**Exercise: finding a wanted lattice parameter a among crystals of space group Pm-3m that contain nitrogen**

Our target is a lattice parameter a of 5.0181 Å, with a tolerance of 0.0400 Å. The candidates are 11 crystals of space group Pm-3m that contain nitrogen. We compute their lattice parameters a one by one with PET-MAD-S 1.6 in UPET 0.3.1.

The table below gives the known mean atomic mass of every candidate.

| candidate | mean atomic mass (u) |
|---|---|
| Y3InN4 | 55 |
| InBi3N4 | 100 |
| TcN | 56 |
| V4N | 44 |
| Ti4C3N | 30 |
| Y3CdN | 79 |
| Cu3NF3 | 37 |
| TiNb3N4 | 48 |
| Hf4C3N | 96 |
| Ca3NF3 | 27 |
| Lu4PN3 | 97 |

We can use a trend found in earlier results for crystals of space group Pm-3m that contain nitrogen. In these crystals, the lattice parameter a is mostly larger where the mean atomic mass is higher. That guides our choice.

The search begins with Ca3NF3, which gives 4.7907 Å. This is too low. So we choose a crystal with a higher mean atomic mass: V4N, with 44 u. It gives 3.9103 Å. The rule of thumb fails for V4N. Its result lies further from the target. The mean atomic mass is only a rough guide, and we continue. We are below the target. We therefore move to a higher mean atomic mass. The candidate InBi3N4 has 100 u and gives 5.0047 Å. The tolerance is met. We have found the crystal after three runs.